To identify, among 11 crystals that contain silicon, a crystal with a longitudinal speed of sound of 10.930 km/s to within 0.100 km/s, PET-OMAD-S calculations in UPET 0.3.1 are carried out for one candidate after another. From earlier work, the volume per atom is available for each of the candidates, and is collected in the following table.

```json
[
  {"candidate": "Mo4SiGe7", "structure": "Pm", "volume per atom (Å³)": 15.241},
  {"candidate": "Ti3MoSi2Ge2", "structure": "Pmm2", "volume per atom (Å³)": 14.946},
  {"candidate": "TaW2Si3", "structure": "Cm", "volume per atom (Å³)": 14.667},
  {"candidate": "TaWMo2Si4Ge4", "structure": "Imm2", "volume per atom (Å³)": 14.341},
  {"candidate": "Zn4SiPb3As8", "structure": "C2", "volume per atom (Å³)": 24.983},
  {"candidate": "HfNb2Si6", "structure": "C222", "volume per atom (Å³)": 14.838},
  {"candidate": "TaNbSiGe", "structure": "Pmm2", "volume per atom (Å³)": 16.138},
  {"candidate": "W3Si4", "structure": "I4/mmm", "volume per atom (Å³)": 13.679},
  {"candidate": "Si3N4", "structure": "P6_3/m", "volume per atom (Å³)": 10.490},
  {"candidate": "ZrNb3Si4", "structure": "Pmm2", "volume per atom (Å³)": 16.241},
  {"candidate": "SiGe5N8", "structure": "I-4", "volume per atom (Å³)": 10.995}
]
```

The choice is guided by earlier results for crystals that contain silicon, in which the longitudinal speed of sound is mostly lower where the volume per atom is larger. The calculation for SiGe5N8, the first candidate, yields 7.859 km/s. The next candidate, Si3N4, has a smaller volume per atom, namely 10.490 Å³, since the last result was too low. Its value is 10.939 km/s. As the value lies within the tolerance of the target, this crystal is the one sought, found after two runs.